9 crystals of four elements are candidates. Target maximum zone-centre phonon frequency without LO shift: 352.87 cm⁻¹, within 20.00 cm⁻¹. Each is calculated in turn with PBEsol in the unnamed plane-wave code.

From earlier calculations, the candidates have the following bulk moduli.

```
candidate,structure,bulk modulus (GPa)
CaCoNiSn2,I-4m2,79.83
Ta2NbCN2,Pm,303.16
TiTaNbC3,I4mm,311.53
MgZn2CdS4,P3m1,66.72
MnCdC2O6,R-3,106.49
AlGa2Sb2As,Imm2,57.83
AlGa2In2P5,Cm,77.14
TiAlNiRh,P4mm,188.26
Mg2Zn3TeSe4,R3m,52.77
```

Among crystals of four elements, a higher bulk modulus has mostly gone with a higher maximum zone-centre phonon frequency without LO shift in earlier results. The choice follows this. MnCdC2O6 first: 1390.34 cm⁻¹. The result is too high, so Mg2Zn3TeSe4 follows, its bulk modulus lower at 52.77 GPa. Result 334.10 cm⁻¹. This is the crystal sought, found after two runs.